The question is which biaxial strain in the (100) plane brings the minimum direct gap of VPb2SbO6 (Amm2) to 1.904 eV, within 0.006 eV. Runs with r2SCAN in the unnamed code are used to find it. Structural relaxation preceded these calculations and was done with PBE. Runs could be carried out at 0, +0.75, +1.5 and +2.25 % and at no other setting.

A first calculation is made at 0 %. It yields 1.814 eV. The first run was made at an extreme setting. Its result was too low. This left only the settings on one side as candidates. The next choice was +1.5 %, which gave 1.901 eV. This result lies within the tolerance, so the search ends here.